This search covers 12 films that contain silicon. The target ionisation energy is 6.54 eV, within 0.09 eV. Candidates are calculated one after the other with PBE in CP2K. Before these calculations, the structures had been relaxed with PBEsol. For each candidate, earlier calculations provide the band gap. These values are listed below.

```
candidate	crystal structure	film	band gap (eV)
SiSn(11-20)	P3m1	8.5 Å, H-capped	1.4
SiGe5C2(11-20)	P3m1	9.0 Å	0.2
Si3Ge(100)	C2/m	19.0 Å, H-capped	0.9
MgSiN2(110)	I-42d	9.8 Å	2.7
NbSiC2(11-20)	P6_3mc	6.4 Å	0.5
SnGeSiC(11-20)	P3m1	3.7 Å	0.7
Si3Ge2C(11-20)	P3m1	3.6 Å	0.5
BaAlSiH(11-20)	P3m1	10.8 Å	0.5
Si3Sn(010)	Fmm2	14.4 Å, H-capped	0.6
SiGeO4(001)	P-42_1m	11.1 Å	0.9
SiGeSn(100)	Ima2	6.2 Å, H-capped	1.2
MgSiO3(100)	Pnma	7.4 Å	3.4
```

Earlier results for films that contain silicon show a trend. Those with a larger band gap mostly have a higher ionisation energy. This guides the choice of candidates. First candidate: MgSiN2(110). Its ionisation energy comes out at 5.41 eV. Too low. So the next candidate has a larger band gap. This is MgSiO3(100), at 3.4 eV. Result: 6.55 eV. The result is within the tolerance. This crystal is the answer. The search took two runs.